**How we set the uniaxial stress of SiO2 (P2_13) by changing the strain along [110] under uniaxial stress**

The question was at which strain along [110] under uniaxial stress the uniaxial stress of SiO2 (P2_13) would reach -1.5 GPa, within 0.1 GPa, and we answered it with PBEsol calculations in VASP. Only the settings -2.4, -1.2, +1.2 and +2.4 % are admissible for the calculations.

Our first try was at +1.2 %, which came out at 0.7 GPa. At this point the value was too high. We knew that more stretching needs more tensile stress, so we moved to -2.4 %, which gave -1.4 GPa. So we had hit the target within the tolerance and stopped.